At which strain along [100] under uniaxial stress does the transverse strain of Al5In2Sb4AsP2 (Cm) equal 0.18 %, within 0.04 %? MACE-MPA-0 calculations in MACE are used to answer this. Runs are available at -1, -0.5, +0.5 and +1 % and at no intermediate or further settings.

The first calculation is done at +1 % and gives -0.37 %. It is known that a crystal that is stretched in one direction usually shrinks across it. With the current value too low, this points to -0.5 % as the next setting. The run gave 0.19 %. This is within the tolerance, so the search ends after two runs. The interpolated setting that gives exactly 0.18 % is about -0.473 %.